Using GFN1-xTB in tblite, the biaxial strain in its plane was adjusted from run to run to bring the film height of WS2 (single layer) to 3.08 Å, within 0.01 Å. The available settings are limited to 0, +1.2, +2.4 and +4.8 %.

A first calculation at 0 % returns 3.11 Å. The first run used a setting at one end of the available range, and its value was too high. Only settings on one side therefore remain, and the next is +2.4 %, which gives 3.05 Å. The last two runs, joined by a straight line, point to about +1.2 %. Taking the nearest available setting, +1.2 %, gives 3.08 Å. As this is close enough to the target of 3.08 Å, no further runs were needed.